Calculations with G0W0@PBE in ABINIT were used to determine the strain along [1-100] under uniaxial stress at which Al2InSb3 (P3m1) attains a minimum direct gap of 0.85 eV, within 0.01 eV. Structural relaxation had been carried out beforehand with PBE. Only the settings 0, +0.5, +1 and +1.5 % are accessible in the present set of runs.

The first run, at +0.5 %, gives 0.93 eV. The value exceeds the target, and with a single run the direction is unknown. At 0 %, a second calculation gives 0.96 eV. Linear estimation from the last two results places the target near +1.83 %, so we ran +1.5 %, which yields 0.85 eV. No further settings were tried, as this value falls within the tolerance. The search thus required three runs.

All calculations from this search appear in the following table, in the order in which they were run.

| strain (%) | minimum direct gap (eV) |
|---|---|
| 0.5 | 0.93 |
| 0 | 0.96 |
| 1.5 | 0.85 |